## Finding the biaxial strain in the (010) plane that gives I2O5 (P2_1/c) a target strain normal to the plane

We want to find the biaxial strain in the (010) plane at which I2O5 (P2_1/c) has a strain normal to the plane of -1.07 %, to within 0.20 %, using r2SCAN in the unnamed code. Because runs can only be done at -3, -1.5, +1.5 and +3 %, the question has to be settled at one of these settings.

The first run, at -1.5 %, gives 1.08 %.
Our current value is too high. Physics points the way here: a crystal that is stretched in a plane usually gets thinner across it. Following that, we moved to +1.5 % and obtained -1.00 %.
With that, the result sits within the tolerance of the target, and the search closes after two runs.